In this exercise we ask at which biaxial strain in the (100) plane the density of ZrNb7 (P2/m) reaches 8.270 g/cm³, within 0.007 g/cm³. We answer the question with SevenNet-0 calculations in SevenNet. For this task, the runs have been set up at -2.25, -1.5, -0.75 and 0 % and at no other settings.

At -0.75 %, where we start, the calculation gives 8.223 g/cm³. Since the value is too low and stretching a crystal usually lowers its density, there is no need to test settings on the other side. The next run, at -2.25 %, produces 8.326 g/cm³.

If we draw a straight line through the two most recent results, it meets the target near -1.43 %. We therefore run at -1.5 %, the closest setting we can use, and get 8.270 g/cm³. Since the value now falls within the tolerance, no further runs are needed, and the search finishes after three runs.